Screening crystals of space group P4mm for a chosen formation energy

The task is to find which of 11 crystals of space group P4mm reaches a formation energy of -0.8973 eV/atom ±0.1000 eV/atom. Candidates are run one by one with PBE in CP2K 2026.2.

Here are the candidates with their mean nearest-neighbour distance, taken from earlier calculations:

```
candidate	mean nearest-neighbour distance (Å)
WSO6	1.613
Ti2CdN2	2.072
K2TaNbO6	2.110
Ba2HfTiO6	2.162
Pd3PtSi4	2.475
MnCr3AlGa	2.445
WTeO6	1.874
ZnAlIn	2.725
NaZr2BiO6	2.124
Ti3Al11W2	2.736
TiAlIrRu	2.625
```

The choice uses a trend from earlier results for crystals of space group P4mm: where the mean nearest-neighbour distance is larger, the formation energy is mostly higher too.

Starting with WSO6: -1.2257 eV/atom.

Fell short. Next, WTeO6, whose mean nearest-neighbour distance is larger at 1.874 Å, gives -1.1854 eV/atom.

As the value fell short of the target, Ti2CdN2, whose mean nearest-neighbour distance is larger at 2.072 Å, was calculated next and gave -0.8846 eV/atom.

This crystal fits, so the search stops.